At which biaxial strain in the (001) plane does the band gap of SnSeS (Cm) equal 0.511 eV, within 0.009 eV? The question is answered by LDA calculations in SIESTA. These calculations used structures relaxed in advance with r2SCAN+D3(BJ). No settings other than -2, 0, +1 and +2 % are accessible to calculation.

At 0 %, the first run yields 0.666 eV. This value is too high, and a single run does not show which way to go. A second run is therefore made at +2 %, giving 0.686 eV.

Since the last step went in the wrong direction, the setting is moved to the other side, to -2 %, giving 0.514 eV. This result lies within the tolerance, and the search ended.